### Step by step: choosing the biaxial strain in the (100) plane for a wanted maximum zone-centre phonon frequency without LO shift in Sc3AlGa2N6 (Cm)

Suppose we need the maximum zone-centre phonon frequency without LO shift of Sc3AlGa2N6 (Cm) to be 711.44 cm⁻¹, to within 2.00 cm⁻¹. At which biaxial strain in the (100) plane does that happen? Calculations with PBE in the unnamed code can tell us. For this question, the allowed settings are -0.8, 0, +0.8 and +1.6 %. A run at any other setting is not possible.

The first calculation, at 0 %, gives 723.30 cm⁻¹. This value is above the target, and one point alone does not show the direction to move. A second run at +0.8 % gives 712.42 cm⁻¹. Here the result matches the target of 711.44 cm⁻¹ within the tolerance, and the search ends.